The volume per atom of AlGa2Sb3 (P3m1) is to be brought to 28.64 Å³, within 0.06 Å³, by adjusting the biaxial strain in the (10-10) plane. Each setting is calculated with r2SCAN using the unnamed plane-wave code. Calculations are available only at the following settings: -1, 0, +1 and +2 %.

The first run, at 0 %, gives 29.04 Å³. It is known that stretching a crystal usually gives it more volume. With the current value too high, the next run therefore uses -1 % and returns 28.62 Å³. As this falls within the tolerance, the search is complete. Interpolated between the runs, the setting for exactly 28.64 Å³ is about -0.95 %.